## YScAlN3 (P3m1): the strain along [1-100] under uniaxial stress for a given volume per atom

Wanted is the strain along [1-100] under uniaxial stress at which the volume per atom of YScAlN3 (P3m1) comes to 11.348 Å³, give or take 0.010 Å³. The answer comes from calculations with PET-OMAD-S in UPET 0.3.1. Results can be obtained at -2.4, -1.2, 0, +1.2 and +2.4 % only.

The search begins at 0 %, which gives 11.206 Å³.

So far the value is too low. It is known that stretching a crystal usually gives it more volume. This points to +2.4 % as the next setting. The result is 11.345 Å³. This meets the target of 11.348 Å³. The search took two runs.